We look for a crystal with a defect formation energy of 3.00 eV, allowing 0.05 eV, among 14 cadmium vacancies in crystals that contain sulfur. One candidate at a time is calculated with PET-OMat-S in UPET. The table below lists the maximum shift of a host atom of each candidate, taken from earlier calculations.

```
candidate    crystal structure                                                                  defect  max. shift of a host atom (Å)
In2CdS4                 spinel                                            Cd vacancy, cell of 27 atoms                            0.0
MgCdS2                    P3m1                                            Cd vacancy, cell of 35 atoms                            0.1
CdHgTeS                   P3m1  Cd vacancy, +0.8% biaxial strain in the (0001) plane, cell of 35 atoms                            0.4
Cd5HgSeS5                 P31m                              Cd vacancy (next to 4 S), cell of 35 atoms                            0.2
Cd4Hg2TeS5                  Cm                              Cd vacancy (site 1 of 4), cell of 23 atoms                            0.2
CdZnS2                    P3m1                                            Cd vacancy, cell of 35 atoms                            0.2
Cd4Hg2Se5S                P3m1                              Cd vacancy (site 4 of 4), cell of 35 atoms                            0.3
ZnCd2SeS2                I-4m2                                            Cd vacancy, cell of 29 atoms                            0.8
Be3Cd3SeS5                P3m1                              Cd vacancy (site 2 of 3), cell of 35 atoms                            0.2
Zn3Cd4SeS6                 R3m                              Cd vacancy (site 2 of 4), cell of 41 atoms                            0.2
ZnCd5Te5S                 P3m1                              Cd vacancy (site 4 of 5), cell of 35 atoms                            0.3
Cd2HgS3                   P3m1                              Cd vacancy (site 2 of 2), cell of 23 atoms                            0.1
MgZnCd2TeS3                 Pm                     Cd vacancy (next to 3 S and 1 Te), cell of 31 atoms                            0.2
ZnCd3Se3S                  R3m                                            Cd vacancy, cell of 31 atoms                            0.2
```

For cadmium vacancies in crystals that contain sulfur, previous results suggest a simple guide: where the maximum shift of a host atom is larger, the defect formation energy is mostly lower. The candidates are picked with this in mind. For the Cd vacancy in MgZnCd2TeS3, the first candidate, the calculated defect formation energy is 3.07 eV. Because this is too high, we try the Cd vacancy in Cd4Hg2Se5S, which has a larger maximum shift of a host atom (0.3 Å), and obtain 2.95 eV. This crystal is the one that was looked for, so the search ends here.